### Target transverse speed of sound among crystals of space group C2/m

Candidates are taken from 14 crystals of space group C2/m and calculated one by one with UPET at the PET-OMat-S level, until one has a transverse speed of sound within 0.100 km/s of 4.457 km/s.

Mean atomic mass is already known for each candidate:

| candidate | mean atomic mass (u) |
|---|---|
| Fe3Ni2Pd | 65 |
| CoNi2Cu | 60 |
| CoCu4 | 63 |
| NbWMo2 | 117 |
| In2NiAg | 99 |
| NiCuAg2Au4Sn4 | 133 |
| Hf2TiMoC4 | 69 |
| TaCo5 | 79 |
| TaV2CrC4 | 48 |
| Si3Pb2 | 100 |
| TiTaWC3 | 75 |
| MnFe2Ni3 | 57 |
| TiTaAl6 | 49 |
| NiCu2Pt | 95 |

The choice of the next candidate follows a trend seen in earlier results for crystals of space group C2/m: a higher mean atomic mass mostly comes with a lower transverse speed of sound.

1. The search starts with Si3Pb2, which gives 2.029 km/s.
2. Since the value is below the target, TaV2CrC4 is chosen for its lower mean atomic mass (48 u). Result: 4.443 km/s.

This crystal fits the search, which ends after two runs.